## Finding a given formation energy within crystals that contain silicon

Which of 8 crystals that contain silicon has a formation energy of 0.369 eV/atom, within 0.030 eV/atom? The formation energy is calculated with rVV10 in VASP, one candidate at a time.

Earlier calculations provide these volumes per atom for the candidates:

```json
[
  {"candidate": "Si3Ge2PbC2 (P3m1)", "volume per atom (Å³)": 17.17},
  {"candidate": "Si2Te (Cmcm)", "volume per atom (Å³)": 26.50},
  {"candidate": "VCoSi (Pnma)", "volume per atom (Å³)": 12.16},
  {"candidate": "CoNiSi (Pnma)", "volume per atom (Å³)": 10.97},
  {"candidate": "HfSiGe2 (P-4m2)", "volume per atom (Å³)": 25.84},
  {"candidate": "MnCoNiSi (F-43m)", "volume per atom (Å³)": 11.49},
  {"candidate": "Ti2TaSi4Ge2 (C222)", "volume per atom (Å³)": 15.26},
  {"candidate": "ZrSi3Ge2C2 (P3m1)", "volume per atom (Å³)": 15.68}
]
```

Among crystals that contain silicon, earlier results link a larger volume per atom to a higher formation energy in most cases. The search uses this.

The search starts with ZrSi3Ge2C2, which gives 0.166 eV/atom. Since the result lies below the target, Si3Ge2PbC2 comes next, with a larger volume per atom of 17.17 Å³. Its value is 0.242 eV/atom. A larger volume per atom should raise the result, so HfSiGe2 (25.84 Å³) follows and gives 0.379 eV/atom. The search ends here. This crystal meets the target of 0.369 eV/atom.